### TaSiSnC (Pmm2): choice of pressure for a target lattice parameter a

PET-OMat-S calculations in UPET 0.3.1 are used to find the pressure that gives TaSiSnC (Pmm2) a lattice parameter a of 2.9348 Å. A result within 0.0030 Å counts as a match. Calculations can be run at 0, 2.5, 5, 7.5 and 10 GPa and at no other settings.

At 0 GPa, the first result is 3.0038 Å.

A value that is too high calls for a change of setting. It is known that pressure usually shortens the lattice parameters. This points to 5 GPa. With 5 GPa, the value is 2.9673 Å.

The last two points, joined by a straight line, meet the target at about 9.5 GPa. The closest setting on offer is 10 GPa. There the value is 2.9343 Å.

This is within the tolerance of the target. The search ends.